The aim is to find, among 12 crystals of space group Amm2, a crystal with a longitudinal speed of sound of 4.409 km/s within 0.100 km/s. Candidates are calculated one after another with PET-OMat-S in UPET. The candidates and their known values of the mean atomic mass are given below.

\begin{tabular}{lr}
\hline
candidate & mean atomic mass (u) \\
\hline
TiMoSi3Ge & 50 \\
Cd3CoSe4 & 89 \\
InAgSe2 & 95 \\
Zn3GaNi3As & 65 \\
Si5GeSnC & 43 \\
Sc5ZrGaTe2 & 71 \\
Al3GaSb4 & 80 \\
Mg5Ag3 & 56 \\
Cu3Ag3Sn2 & 94 \\
TaWMoP3 & 92 \\
Hf2NiCu & 120 \\
Co4Ru2WMo & 90 \\
\hline
\end{tabular}

For crystals of space group Amm2, earlier results suggest that the mean atomic mass and the longitudinal speed of sound tend to move in opposite directions. Candidates with a higher mean atomic mass are therefore expected to have a lower longitudinal speed of sound.

For InAgSe2, the first candidate, the calculated longitudinal speed of sound is 3.228 km/s. Too low. A lower mean atomic mass should help, so Sc5ZrGaTe2 (71 u) comes next and yields 4.920 km/s. A linear estimate based on the last two results points to a mean atomic mass of about 78 u, and Al3GaSb4, the nearest remaining candidate at 80 u, yields 4.448 km/s. This crystal is the one that was looked for, and the search ends here.